## Net spin moment per atom of Co (fcc) as a function of thickness of a film with (001) faces

The aim is to find the thickness of a film with (001) faces at which Co (fcc) has a net spin moment per atom of 1.670 μB, within 0.002 μB. Method: PBEsol in GPAW. Calculations can be done at 5.2, 8.7, 12.2 and 15.7 Å and at no other setting.

At 15.7 Å the result is 1.665 μB.

Starting at the extreme setting left a value that is too low. Every remaining setting lies on one side. The next run uses 8.7 Å and gives 1.722 μB.

Since the target falls between 8.7 Å and 15.7 Å, a run at 12.2 Å follows. It gives 1.671 μB.

Close enough to the target. Search finished after three runs.